Problem: at which strain along [111] under uniaxial stress does the Fermi velocity of HfRu (CsCl type) reach 6.97 ×10⁵ m/s, to within 0.01 ×10⁵ m/s? This is answered by calculations with PBEsol in SIESTA. Restrict the search to -1.5, 0, +1.5 and +3 %, since these are the only settings at which runs can be carried out.

A first calculation at -1.5 % yields 7.10 ×10⁵ m/s. The first run, at the outermost setting, gave a value that is too high. With that, the search can only move in one direction. Next comes 0 %, with a result of 7.09 ×10⁵ m/s. Continuing in the same direction, at +1.5 % the result is 6.97 ×10⁵ m/s. That is close enough to the target, so we stop here.